A worked example: screening crystals that contain oxygen by density

The task is to pick, from 12 crystals that contain oxygen, a crystal whose density is 7.1 g/cm³, give or take 0.2 g/cm³. Each candidate is calculated in turn with PBEsol, using Quantum ESPRESSO.

To guide the search, we can use the mean atomic mass, which is known for all candidates. Here it is:

```
candidate   structure  mean atomic mass (u)
NbCoO4           C2/m                  36.0
LiGaO2            R3m                  27.2
Na2O           rutile                  20.7
LiAlGeO4          I-4                  24.4
MgZn3Cd2O6         Cm                  45.1
YScTaNbO8          P2                  44.6
CaLiHfNbO6      F-43m                  41.4
ScCd2AsO6      P4/mmm                  44.1
HfTi3O8         I-42m                  37.5
CdAgO2           R-3m                  63.1
ZrTi2Pb3O9       Pmm2                  63.5
Zn5CoO6          P3m1                  40.2
```

Let us use what is already known about crystals that contain oxygen. For these crystals, earlier results show that a higher mean atomic mass mostly comes with a higher density, and this helps us decide which candidate to try. The first candidate is LiGaO2. Its density comes out as 4.2 g/cm³. Too low, so next comes MgZn3Cd2O6 with a higher mean atomic mass of 45.1 u, giving 5.7 g/cm³. The last two results define a straight line, and that line meets the target at a mean atomic mass of about 61.8 u. Of the remaining candidates, CdAgO2, with 63.1 u, is the best match. It gives 8.3 g/cm³. The search has now run its course without finding the crystal it was looking for. Based on the results and the rule we followed, the mean atomic mass of that crystal should lie between 45.1 u and 63.1 u. The remaining candidates all lie outside this range. For reference, the closest result was that of CdAgO2, at 8.3 g/cm³.